Among crystals of two elements, a crystal with the wanted mean nearest-neighbour distance

Among 11 crystals of two elements, the aim is to find a crystal with a mean nearest-neighbour distance of 2.54 Å, within 0.03 Å. The calculations use revTPSS in VASP and treat one candidate at a time. The table below gives the known mean atomic mass of each candidate.

| candidate | structure | mean atomic mass (u) |
|---|---|---|
| NiSe | rock salt | 68.8 |
| Si3C | P3m1 | 24.1 |
| Si11Ge3 | R3m | 37.6 |
| Na3P | ReO3 type | 25.0 |
| NiRu | R-3m | 79.9 |
| ZrRh | CsCl type | 97.1 |
| Ni3Pt | Cu3Au type | 92.8 |
| PtSn4 | Ccce | 134.0 |
| HgTe | zinc blende | 164.1 |
| Ca2Ge | antifluorite | 50.9 |
| TiO2 | P4_2/mnm | 26.6 |

Since earlier results for crystals of two elements show a higher mean atomic mass mostly going with a larger mean nearest-neighbour distance, the mean atomic mass is used to guide the choice.

1. Starting with Si3C, the calculation gives 2.02 Å.
2. This is below the target, and ZrRh is chosen next for its higher mean atomic mass of 97.1 u. It yields 2.83 Å.
3. The last two results, joined by a straight line, point to a mean atomic mass of about 71.0 u. Running NiSe (68.8 u), the nearest remaining, gives 2.46 Å.
4. According to a straight line through the last two results, a mean atomic mass of about 74.9 u should meet the target. The closest of the remaining crystals is NiRu, with 79.9 u, which gives 2.56 Å.

With this, the search has found the crystal it was looking for after four runs.